# Finding the biaxial strain in the (001) plane that gives Cu3Rh (Cmmm) the wanted strain normal to the plane

For Cu3Rh (Cmmm), we look for the biaxial strain in the (001) plane at which the strain normal to the plane comes to -0.670 %, allowing 0.100 % either way. We use PET-OMAD-S in UPET for each calculation. The available settings are -1.5, -0.75, +0.75 and +1.5 %, and runs can only be done at these values.

Our first run is at +1.5 %. It gives -1.299 %. The current result is too low. We can use what we know, namely that a crystal that is stretched in a plane usually gets thinner across it, to pick +0.75 % as the next setting. It gives -0.668 %. That is close enough to the target of -0.670 %, so the search stops here after two runs.